**Worked solution: matching the elastic constant C12 of SnS2 (CdI2 type) by choice of biaxial strain in the (0001) plane**

I search for the biaxial strain in the (0001) plane at which the elastic constant C12 of SnS2 (CdI2 type) comes to 28.3 GPa, accepting a deviation of 0.6 GPa. Each run is a PBE+D3(BJ) calculation in Quantum ESPRESSO 7.5. Only the following settings can be computed: -2, -1, 0, +1 and +2 %.

A first run at −1 % yields 36.0 GPa.

Too high. I need a second run to see which way to move, and at +1 % I obtain 30.1 GPa.

A linear estimate from the last two runs puts the target at about +1.6 %. I use the nearest setting, +2 %, and obtain 28.2 GPa.

That is close enough to the target of 28.3 GPa, and I stop.

I collect all of these runs in the following table, in the order in which I made them.

| strain (%) | C12 (GPa) |
|---|---|
| −1 | 36.0 |
| 1 | 30.1 |
| 2 | 28.2 |